Using r2SCAN in VASP, the thickness of a film with (11-20) faces is varied until the work function of MoSiC2 (R3m) lies within 0.007 eV of 4.575 eV. Only the settings 4.6, 6.2, 7.7 and 9.3 Å were available for the runs.

The search begins at 4.6 Å, with a result of 4.730 eV. Starting at the edge of the range produced a result that was too high. The search therefore continues on the one remaining side with 7.7 Å, for which the calculation gives 4.575 eV. This is within the tolerance, and the search ends after two runs.